### Share of Ge replaced by Si as a control on the lattice parameter a of Ge (diamond)

The task is to find the share of Ge replaced by Si at which the lattice parameter a of Ge (diamond) reaches 5.5397 Å, within 0.0100 Å, using Tersoff calculations in LAMMPS. The available settings were limited to 0, 37.5, 50, 87.5 and 100 %.

At 87.5 %, the first run yields 5.4590 Å.

Since the value is below the target and a single run gives no direction, a second run follows at 50 %, giving 5.5416 Å. This is within the tolerance, and the search ends after two runs.